**ZrO2 (P2_1/c): the biaxial strain in the (001) plane needed for a wanted band gap**

The aim is to find the biaxial strain in the (001) plane at which ZrO2 (P2_1/c) has a band gap of 3.69 eV, to within 0.01 eV. I use PBE in Quantum ESPRESSO. Available settings: -1.5, -0.75, 0, +0.75 and +1.5 %. Calculations at other settings are not possible.

My first run is at -1.5 %. It gives 3.77 eV. My first run used the setting at one end of the range, and its result came out too high. That leaves only settings on one side, so I ran -0.75 % next, which gives 3.69 eV. The value is close enough to 3.69 eV, so I end the search after two runs.